Picking one of the crystals that contain boron by its maximum zone-centre phonon frequency without LO shift

We look for a maximum zone-centre phonon frequency without LO shift of 869.2 cm⁻¹, within 40.0 cm⁻¹, among 9 crystals that contain boron. Each candidate is calculated in turn with PET-OMAD-S+D3(BJ) in UPET 0.3.1.

The table below collects the bulk modulus for every candidate, as found in earlier calculations.

\begin{tabular}{lrr}
\hline
candidate & structure & bulk modulus (GPa) \\
\hline
AlBAsN & P-6m2 & 84.54 \\
GaB5N6 & P-62m & 128.29 \\
Al4B3As6N & R3m & 95.50 \\
ScB7N8 & Cm & 153.59 \\
Al2In4B2Sb3As5 & Pm & 65.99 \\
GaB2Sb2As & Imm2 & 93.32 \\
AlInBN3 & Cm & 213.61 \\
Al2In4B2Sb3As5 & P1 & 65.11 \\
ScAl3B4N8 & Pm & 228.50 \\
\hline
\end{tabular}

To choose among the candidates, we use what earlier results show for crystals that contain boron: a higher bulk modulus mostly comes with a higher maximum zone-centre phonon frequency without LO shift.

The first candidate is GaB5N6, with a maximum zone-centre phonon frequency without LO shift of 1475.7 cm⁻¹.

Since the value lies above the target, we take Al2In4B2Sb3As5 (P1), whose bulk modulus is lower at 65.11 GPa. Its result is 570.5 cm⁻¹.

The linear estimate from the last two results is a bulk modulus of about 85.96 GPa. The closest remaining candidate is AlBAsN (P-6m2) (84.54 GPa). It gives 949.6 cm⁻¹.

Too high, so a lower bulk modulus is wanted next. Al2In4B2Sb3As5 (Pm), with 65.99 GPa, gives 578.6 cm⁻¹.

Summary after four runs: the wanted crystal should have a bulk modulus somewhere between 65.99 GPa and 84.54 GPa, going by the results and the rule behind the search. The untried candidates all lie outside this range, so the search ends here. The closest value obtained was 949.6 cm⁻¹, for AlBAsN (P-6m2).